Problem: determine the biaxial strain in the (0001) plane that gives TaNbC2 (P-6m2) a mean nearest-neighbour distance of 2.2495 Å ± 0.0010 Å. Method: r2SCAN+SOC, as run in the unnamed code. The admissible settings are -2.4, -1.6, -0.8 and 0 %, and no values between them are computed.

The first run, at 0 %, gives 2.2658 Å. The value so far is too high. Since stretching a crystal usually moves its atoms apart, the next setting is -1.6 %, which gives 2.2497 Å. The result lies within the tolerance of the target value, and the search stops after two runs.